Of 14 crystals that contain bismuth, one with a formation energy of -0.555 eV/atom, within 0.060 eV/atom, is sought. Each candidate is calculated in turn with rev-vdW-DF2 in VASP. Mean nearest-neighbour distance of the candidates, from earlier calculations:

| candidate | structure | mean nearest-neighbour distance (Å) |
|---|---|---|
| InGeBi3Te7 | P3m1 | 3.04 |
| ScGe2BiO5 | P3m1 | 2.08 |
| GeBiSbTe4 | P2_1/m | 3.00 |
| Ga2BiCl | P-6m2 | 2.66 |
| BiSb5Te7Se2 | Cm | 3.00 |
| Bi2TeSe2 | C2/m | 2.96 |
| Sn2Bi2Te5 | R3m | 3.07 |
| FeBi2Se4 | R-3m | 2.77 |
| CuBiO2 | Pma2 | 1.99 |
| ScInBiI | P-6m2 | 2.96 |
| SiBiI | P3m1 | 2.87 |
| Bi5SbTe4S5 | Cm | 2.86 |
| NbPb2BiO6 | Pmm2 | 2.09 |
| Bi4Te3O3 | R3m | 2.70 |

Among crystals that contain bismuth, a larger mean nearest-neighbour distance has mostly gone with a higher formation energy in earlier results. The choice of candidate follows this trend.

For Bi2TeSe2, the first candidate, the formation energy is -0.341 eV/atom.

Too high, so a crystal with a smaller mean nearest-neighbour distance is next: Bi5SbTe4S5, with mean nearest-neighbour distance 2.86 Å. It gives -0.318 eV/atom.

With Bi5SbTe4S5, the result moved away from the target. The rule of thumb fails here, so mean nearest-neighbour distance is not the only factor. The search continues. Since the last result is too high, the next candidate has a smaller mean nearest-neighbour distance: Bi4Te3O3, at 2.70 Å, giving -0.586 eV/atom.

The result matches the target -0.555 eV/atom, so this is the crystal looked for. The search stops after three runs.